**Determination of the share of O replaced by S at which LuYO3 (R32) attains a specified density**

Calculations with MACE-MPA-0 in MACE 0.3.16 are used to establish the share of O replaced by S that gives LuYO3 (R32) a density of 5.5 g/cm³, to within 0.1 g/cm³. Only the settings 0, 50, 83.3 and 100 % can be used for runs.

Starting at 83.3 %, the calculation yields 5.2 g/cm³. The value is below the target, and the direction of change is not yet known, so 0 % is tried next. It gives 7.3 g/cm³. The results at 0 % and 83.3 % bracket the target. The next run, at 50 %, yields 5.5 g/cm³. With this result inside the tolerance, the search is complete after three runs.